To find the strain along [100] under uniaxial stress at which the density of HfPtS4 (P2/m) comes to 6.868 g/cm³, give or take 0.010 g/cm³, I did a series of PBE+D3(BJ) runs in VASP 6.6.1. I have -1.5, 0, +1.5 and +3 % to choose from when setting up runs, and nothing in between.

The first run, at 0 %, gives 7.035 g/cm³. The result so far is too high. Since stretching a crystal usually lowers its density, I moved to +1.5 %, which gives 6.954 g/cm³.

Drawing a straight line through the last two results puts the target near +3.1 %. So next is +3 %, giving 6.870 g/cm³. That is close enough to 6.868 g/cm³, so I ended the search here.